Which of 14 crystals that contain tantalum has a maximum zone-centre phonon frequency without LO shift of 774.02 cm⁻¹, within 20.00 cm⁻¹? We calculate the maximum zone-centre phonon frequency without LO shift for one candidate at a time, with LDA in SIESTA 5.4.2.

Earlier calculations give the volume per atom of each candidate. The table below lists them.

| candidate | volume per atom (Å³) |
|---|---|
| TaNbP2 (Imm2) | 15.3 |
| TaSnSe4 (P2/m) | 23.9 |
| TaCo2Ru (P4/mmm) | 12.2 |
| Ta2RuW (P4/mmm) | 15.7 |
| TaC (P6_3/mmc) | 12.6 |
| TaTe2 (R-3m) | 25.7 |
| TaBiC2 (R3m) | 18.4 |
| Li5TaO5 (C2/m) | 9.4 |
| TaC (rock salt) | 10.7 |
| TaSe2 (CdI2 type) | 20.3 |
| TaVS5 (I4mm) | 30.3 |
| TaSi (Cmmm) | 15.1 |
| TaBO4 (I4_1/amd) | 8.6 |
| TaNbP2 (Pmm2) | 15.3 |

Earlier results for crystals that contain tantalum show a pattern. Those with a larger volume per atom mostly have a lower maximum zone-centre phonon frequency without LO shift. We use this to choose the next candidate.

The first candidate is TaNbP2 (Imm2). Its maximum zone-centre phonon frequency without LO shift comes out as 410.07 cm⁻¹.

The value is below the target. Next comes Li5TaO5, whose volume per atom is smaller at 9.4 Å³. The result is 760.54 cm⁻¹.

The result is close enough to 774.02 cm⁻¹, and the search stops here.